Finding the pressure that gives SrHfTi2O6 (P4/mmm) the wanted mean nearest-neighbour distance

We looked for the pressure at which the mean nearest-neighbour distance of SrHfTi2O6 (P4/mmm) comes to 2.045 Å, give or take 0.001 Å. All runs were done with r2SCAN in VASP. We only have calculations at 0, 2, 4 and 6 GPa, so those are the settings to choose from.

A first calculation at 0 GPa comes out at 2.062 Å. The value so far is too high. Since pressure usually brings the atoms closer together, the next setting to try is 4 GPa, which gives 2.050 Å. Drawing a straight line through the last two results puts the target near 5.7 GPa. The nearest setting we can use is 6 GPa, with a result of 2.045 Å. That is within the tolerance, so the search stops here.

All runs mentioned so far are collected below, in the order they were carried out.

```
pressure (GPa)  mean nearest-neighbour distance (Å)
0                                             2.062
4                                             2.050
6                                             2.045
```